We look for the biaxial strain in the (111) plane at which the in-plane stress of FeSi (P2_13) reaches -5.797 GPa within 1.000 GPa, and answer this with r2SCAN calculations in VASP 6.6.1. Only the settings -2, -1, +1 and +2 % are open to calculation.

The first run, at +2 %, gives 9.918 GPa.
The value so far is too high. Since more stretching needs more tensile stress, the next run moves to +1 %, which gives 5.193 GPa.
A straight line through the two latest results crosses the target near -1.3 %. We therefore calculate at -1 %, the nearest setting, and get -5.692 GPa.
This is close enough to the target of -5.797 GPa, which ends the search after three runs.